# Matching a required band gap within a set of crystals that contain sulfur

Here the search runs over 12 crystals that contain sulfur. The aim is a band gap of 1.84 eV, within 0.08 eV, and each candidate is calculated separately with revPBE+D3(BJ) in CP2K. The geometry of each crystal comes from an earlier relaxation with PBEsol, which is a different method from the one used here. The mean atomic mass is already known for all candidates. It is listed in the following table.

| candidate | mean atomic mass (u) |
|---|---|
| Sr2SeSO6 (P-1) | 38.2 |
| SiGeS2O2 (C2) | 32.8 |
| CuAgS (Cmcm) | 67.8 |
| Mg2SeS (R-3m) | 39.9 |
| AlGaIn2S6 (P-6m2) | 51.9 |
| Ba5In4Te4S7 (Imm2) | 94.0 |
| MgCd3Se2S2 (Amm2) | 72.9 |
| GaAgTeS (R3m) | 84.3 |
| NaGaTeS (R3m) | 63.1 |
| CdS (wurtzite) | 72.2 |
| MgHg2SeS2 (I-4m2) | 94.8 |
| NaBiS2 (R-3m) | 74.0 |

For crystals that contain sulfur, previous results indicate that the mean atomic mass and the band gap tend to move in opposite directions, those with a higher mean atomic mass mostly having a smaller band gap. We use this to pick candidates. For SiGeS2O2, the first candidate, the calculation gives a band gap of 2.35 eV. Since the value is too high, the next candidate is Mg2SeS, with a higher mean atomic mass of 39.9 u. Its result is 1.89 eV. Its result lies within the tolerance of the target, so this is the crystal sought, found after two runs.